Goal: a formation energy of −2.63 eV/atom, within 0.10 eV/atom. Candidates: 14 crystals that contain bismuth. Method: SevenNet-l3i5 in SevenNet, one candidate per run.

From earlier calculations, the volume per atom of each candidate is known:

| candidate | structure | volume per atom (Å³) |
|---|---|---|
| ScBiO3 | R32 | 14.3 |
| Ga4BiSb3 | P-4m2 | 30.5 |
| TaBiO4 | Pmn2_1 | 14.6 |
| LaAl2BiO6 | Fm-3m | 11.0 |
| Ni3Bi4 | C2/m | 21.2 |
| ScTiRuBiO6 | R3 | 12.5 |
| YPdBi | half-Heusler | 25.5 |
| Sn2Pb4Bi2O13 | Imm2 | 15.8 |
| PtBi2 | P31m | 27.0 |
| BiAsO4 | I4_1/a | 13.1 |
| Li2BiSbS4 | Pmma | 21.9 |
| KBiF4 | R-3m | 17.7 |
| Li2BiSbTe4 | Pmma | 30.0 |
| InBiTeO | P4/nmm | 24.5 |

We use a trend from earlier results. In crystals that contain bismuth, the formation energy is mostly higher when the volume per atom is larger.

For Li2BiSbS4, the first candidate, the formation energy is −0.65 eV/atom. Too high. We move to a smaller volume per atom and pick LaAl2BiO6, whose volume per atom is 11.0 Å³. This gives −2.66 eV/atom. So the search ends with this crystal, close enough to −2.63 eV/atom.